### Target minimum direct gap of HfTiPb2O6 (P4/mmm): scan over pressure

We searched for the pressure that brought the minimum direct gap of HfTiPb2O6 (P4/mmm) to 3.473 eV, within 0.005 eV, using PBE0 calculations in VASP. The calculations started from crystal structures that had been relaxed with PBEsol. Runs could be carried out only at 0, 5, 10, 15 and 20 GPa.

At 20 GPa, the first calculation gave 3.449 eV. The first result, obtained at the end of the available range, was too low. Only one direction was left to search, and 10 GPa was tried next. It gave 3.505 eV.

From the last two runs, a linear estimate placed the target near 15.7 GPa. We used the closest available setting, 15 GPa, and obtained 3.476 eV. This was close enough to the target, and we stopped the search at that point.